We want the volume per atom of Zr3HfIn6Au6 (I-42m) to come to 20.09 Å³, within 0.02 Å³, by changing the biaxial strain in the (001) plane. Calculations with PBE in the unnamed code show when it does. The choice is limited to -2.4, -1.6, -0.8 and 0 %, the only settings at which runs can be made.

Start with 0 %: the result is 20.47 Å³. The value is too high. Since stretching a crystal usually gives it more volume, the next setting to try is −0.8 %, which gives 20.33 Å³. Draw a straight line through the last two results: it hits the target near −2.17 %. The nearest setting we can use is −2.4 %, and it gives 20.09 Å³. This is within the tolerance, so the search stops here.

Here are all the runs from this text, in the order they were carried out.

| strain (%) | volume per atom (Å³) |
|---|---|
| 0 | 20.47 |
| −0.8 | 20.33 |
| −2.4 | 20.09 |